The task is to find the pressure that brings the mean nearest-neighbour distance of InBAsP (R3m) to 2.144 Å, within 0.005 Å. Each run is a calculation with PBE in VASP. Only the settings 0, 2.5, 5 and 7.5 GPa can be computed. Values between them are not available.

A first calculation at 0 GPa yields 2.225 Å. So far the result is too high. It is known that pressure usually brings the atoms closer together. The search therefore moves to 5 GPa. The value there is 2.141 Å.

This meets the target. At 5 GPa, the value is 2.141 Å, close enough to 2.144 Å. The search took two runs. If we interpolate between the runs, exactly 2.144 Å corresponds to about 4.82 GPa.